Among 12 antimony-doped crystals, the aim was to find one with a change in volume per atom of 5.8 %, within 0.2 %. Each candidate was calculated separately with PBEsol in VASP 6.6.1. From earlier calculations, the distance to the site's neighbours of every candidate was already known. These values are listed below.

```json
[
  {"candidate": "Mn2P", "crystal structure": "P-62m", "defect": "Sb-doped, cell of 27 atoms", "mean distance to neighbours (Å)": 2.49},
  {"candidate": "Mg2SiGeN4", "crystal structure": "P2_1", "defect": "Sb-doped, cell of 32 atoms", "mean distance to neighbours (Å)": 2.07},
  {"candidate": "Ba2TiSnO6", "crystal structure": "Fm-3m", "defect": "Sb-doped, cell of 40 atoms", "mean distance to neighbours (Å)": 2.04},
  {"candidate": "Ga5BAs6", "crystal structure": "Pmm2", "defect": "Sb-doped, cell of 24 atoms", "mean distance to neighbours (Å)": 2.57},
  {"candidate": "TlPbI3", "crystal structure": "Cmcm", "defect": "Sb-doped, cell of 30 atoms", "mean distance to neighbours (Å)": 3.10},
  {"candidate": "Ba2TiNbO6", "crystal structure": "P4/mmm", "defect": "Sb-doped, cell of 40 atoms", "mean distance to neighbours (Å)": 2.20},
  {"candidate": "CdTe", "crystal structure": "Imm2", "defect": "Sb-doped, +1% biaxial strain in the (110) plane, cell of 32 atoms", "mean distance to neighbours (Å)": 2.74},
  {"candidate": "ZnSiH2O4", "crystal structure": "Pm", "defect": "Sb-doped, cell of 32 atoms", "mean distance to neighbours (Å)": 2.14},
  {"candidate": "ZnAl2O4", "crystal structure": "spinel", "defect": "Sb-doped, cell of 28 atoms", "mean distance to neighbours (Å)": 2.15},
  {"candidate": "ScTaN2", "crystal structure": "P6_3/mmc", "defect": "Sb-doped, cell of 32 atoms", "mean distance to neighbours (Å)": 2.29},
  {"candidate": "Pb4Se3S", "crystal structure": "R-3m", "defect": "Sb-doped, cell of 32 atoms", "mean distance to neighbours (Å)": 3.07},
  {"candidate": "Mg4TeSe3", "crystal structure": "P-43m", "defect": "Sb-doped, cell of 32 atoms", "mean distance to neighbours (Å)": 2.79}
]
```

Among antimony-doped crystals, a larger distance to the site's neighbours had mostly come with a smaller change in volume per atom in earlier results, so this trend was followed when picking candidates.

1. For the first candidate, Sb-doped ZnSiH2O4, the change in volume per atom was 7.9 %.
2. Because the result was too high, the search turned to a larger distance to the site's neighbours. Sb-doped Mn2P, with a distance to the site's neighbours of 2.49 Å, gave 4.3 %.
3. A linear estimate from the last two results placed the target at a distance to the site's neighbours of about 2.34 Å. The nearest candidate left was Sb-doped ScTaN2 (2.29 Å), which gave 2.1 %.
4. The result for Sb-doped ScTaN2 did not follow the rule of thumb and moved away from the target. Other factors besides the distance to the site's neighbours must have played a part, and the search went on. Since the result was below the target, I moved to a smaller distance to the site's neighbours and took Sb-doped ZnAl2O4 (2.15 Å). This gave 5.9 %.

The result was within the tolerance, so this crystal was the one looked for.